### Finding the biaxial strain in the (001) plane that gives a target minimum direct gap for BaZr2PbO6 (Amm2)

For BaZr2PbO6 (Amm2), I searched for the biaxial strain in the (001) plane that gives a minimum direct gap of 5.02 eV within 0.01 eV, using HSE06@PBE in GPAW. The structures had been relaxed with PBEsol beforehand. There are no runs outside -2.4, -1.2, 0, +1.2 and +2.4 %, so intermediate settings cannot be checked.

At 0 % the result is 4.95 eV. That is too low, and one run does not show which direction helps, so I ran +1.2 % as well: 4.90 eV. Fitting a line through the last two results puts the target near -1.7 %. I ran the nearest setting, -1.2 %: 5.01 eV. That is within the tolerance of the target, so the search stops here after three runs.